Screening crystals that contain niobium for a target minimum direct gap

We look among 8 crystals that contain niobium for one with a minimum direct gap of 1.5 eV, within 0.1 eV. Each candidate is calculated separately with WC in Quantum ESPRESSO. From earlier calculations we have the following values of formation energy for the candidates.

```
candidate              formation energy (eV/atom)
NbAlO4 (P-4m2)                             −2.712
Rb2TaNbO6 (Fm-3m)                          −2.583
K2TaNbO6 (Fm-3m)                           −2.659
Cs2TaNbO6 (Fm-3m)                          −2.428
LaNbO4 (P-4m2)                             −2.883
Na2TaNbO6 (Fm-3m)                          −2.606
NbFeSb (half-Heusler)                      −0.386
LuNbO4 (P-4m2)                             −3.112
```

For crystals that contain niobium, earlier results suggest a simple rule: a higher formation energy usually means a smaller minimum direct gap. We let this rule steer the search.

The first candidate is NbFeSb, and its minimum direct gap comes out as 1.2 eV. With the value too low, the next choice is Cs2TaNbO6, which has a lower formation energy of −2.428 eV/atom and gives 1.5 eV. The search ends here, since this is the crystal we wanted.